## Searching crystals that contain nickel for a target density

One candidate at a time, SCAN calculations in VASP give the density of 13 crystals that contain nickel, with the aim of reaching 9.8 g/cm³ within 0.3 g/cm³.

For every candidate, the mean atomic mass is known in advance. The values are as follows.

| candidate | mean atomic mass (u) |
|---|---|
| CoNiSiGe (Pmm2) | 55 |
| Al2NiRh (Heusler) | 54 |
| ZnNi3N (Pm-3m) | 51 |
| V2CoNiSi2 (R3m) | 46 |
| Fe2CoNi4Pt (Pmmm) | 75 |
| NiPtGe2 (P2_1/m) | 100 |
| Mn2NiPtSb2 (P-62m) | 101 |
| ZrAlNi2 (P6_3/mmc) | 59 |
| Al2NiPt (P2_1) | 77 |
| NiSi2 (fluorite) | 38 |
| MgNiH3 (cubic perovskite) | 17 |
| NiAuPdSn (P3m1) | 120 |
| Ta3Ni (Cu3Au type) | 150 |

Since earlier results for crystals that contain nickel show a higher mean atomic mass mostly going with a higher density, the mean atomic mass is used to guide the choice.

The first result is that of NiAuPdSn: 11.3 g/cm³. With the value too high, a candidate with a lower mean atomic mass follows. Mn2NiPtSb2, whose mean atomic mass is 101 u, gives 9.7 g/cm³. This crystal is the one that was looked for, and the search ends after two runs.